Calculations with PBEsol in VASP are run on 11 crystals that contain tin in turn. The aim is a mean nearest-neighbour distance of 2.02 Å. The tolerance is 0.04 Å. Each candidate's mean atomic mass is available before the search starts. The values are as follows.

```
candidate	mean atomic mass (u)
Cu3Au3Sn2 (R-3m)	127.37
SnF2 (P4_12_12)	52.24
SiGeSn2C4 (P-4m2)	48.27
V2SiSnO8 (Imm2)	31.39
Si7Sn (R-3m)	39.41
SiSn2Pb5 (P3m1)	162.69
Zr2SiSnO8 (Amm2)	38.10
GaInSn4P2 (P-6m2)	90.17
Sr6SnO8 (Fm-3m)	51.49
SiGeSn2O8 (P3)	38.84
BaSnNCl (R3m)	76.37
```

For crystals that contain tin, earlier results show a trend. Where the mean atomic mass is higher, the mean nearest-neighbour distance is mostly larger. The choice of candidates follows this trend. SnF2 is calculated first. It gives 2.13 Å. The result lies above the target. The search moves to a lower mean atomic mass. The next candidate is SiGeSn2O8, with 38.84 u. It yields 1.72 Å. From the two latest results, a linear estimate puts the target at a mean atomic mass of 48.64 u. The next candidate is SiGeSn2C4, whose mean atomic mass is 48.27 u. The calculation gives 2.01 Å. This crystal is the one that was looked for. The search ends here.